### Which of the crystals that contain zinc has the wanted formation energy

Which of 16 crystals that contain zinc has a formation energy of −1.77 eV/atom, within 0.09 eV/atom? We calculate the formation energy for one candidate at a time, using MACE-MPA-0 in MACE. Earlier calculations give the volume per atom of each candidate. The table below lists these values.

| candidate | structure | volume per atom (Å³) |
|---|---|---|
| Mg3ZnO4 | Cm | 11.388 |
| Zn4As2Se | P-6m2 | 24.984 |
| Zn2Cd2SeS3 | Amm2 | 23.942 |
| ScZnAuO4 | R3m | 13.045 |
| Zr2Zn | I4/mmm | 20.352 |
| ZnGa2In2CdO8 | Pm | 12.745 |
| Zn2AlCuTe4 | I-42m | 29.131 |
| ZnTl2SnS4 | C2/m | 24.222 |
| MgZn2O3 | Immm | 10.001 |
| MgTi2ZnO6 | Cm | 12.011 |
| Mg4Zn3O7 | Cm | 9.875 |
| ZnPbO2 | P3_121 | 16.371 |
| Zn4S3O | P3m1 | 18.189 |
| MgZn2HgO4 | Cm | 13.672 |
| ZnCoTe2 | P-4m2 | 27.022 |
| MgZn3Cd2O6 | P1 | 13.778 |

We can make use of earlier results for crystals that contain zinc. In those, the volume per atom and the formation energy mostly rise together, so a larger volume per atom points to a higher formation energy.

Our first calculation is for Zn2Cd2SeS3. The formation energy is −0.70 eV/atom. The value is above the target. We therefore choose MgZn3Cd2O6, which has a smaller volume per atom of 13.778 Å³, and obtain −1.60 eV/atom. From the last two points, a straight line gives a volume per atom of about 11.858 Å³ for the target. We pick MgTi2ZnO6, whose volume per atom of 12.011 Å³ is nearest, and obtain −2.76 eV/atom. A straight line through the last two results puts the target at a volume per atom of about 13.519 Å³. Of the crystals left, MgZn2HgO4 comes nearest, with 13.672 Å³. It gives −1.52 eV/atom. The last two results define a straight line. It reaches the target at a volume per atom of roughly 13.337 Å³, so we take ScZnAuO4, with 13.045 Å³. The result is −1.66 eV/atom. We are above the target, so the next crystal should have a smaller volume per atom. ZnGa2In2CdO8 fits, with 12.745 Å³, and gives −1.73 eV/atom. This crystal meets the target of −1.77 eV/atom. The search took six runs.